Finding the strain along [0001] under uniaxial stress that gives TaNbN2 (P-6m2) a chosen uniaxial stress

For TaNbN2 (P-6m2), which strain along [0001] under uniaxial stress gives a uniaxial stress of 7.84 GPa? Within 1.00 GPa is close enough. Calculations with PBE in GPAW will tell. Bear in mind that the runs are limited to -2, -1, +1 and +2 %.

To begin, we take +2 %. This yields 14.22 GPa. The result so far is too high. Physics gives a guide here: more stretching needs more tensile stress. Following it, we choose −1 % and obtain −7.61 GPa. From the last two runs, a linear estimate gives roughly +1.1 %. The closest setting we can use is +1 %. There the value is 7.27 GPa. Done. At +1 % we get 7.27 GPa, which meets the target of 7.84 GPa.